Here the goal is a density of states near the Fermi level of 0.76 states/eV per atom for Fe2CoNi (Pmma), to within 0.02 states/eV per atom, by adjusting the share of Ni replaced by Pd. I did the calculations with optB88-vdW in SIESTA 5.4.2. The crystal structures come from a prior PBEsol relaxation. The only settings I can do runs at are 0, 25, 50, 75 and 100 %.

First I tried 0 %. That gives 1.23 states/eV per atom. With the first run placed at one end of the range of settings and its result too high, all remaining candidates lie on a single side. Among them, 50 % comes next, and it gives 1.12 states/eV per atom. That moves toward the target but falls short, so I pushed on to 75 %. The result is 1.09 states/eV per atom. That step went the right way but not far enough, so I went further, to 100 %. It gives 0.77 states/eV per atom. That falls inside the tolerance, and the search took four runs in total.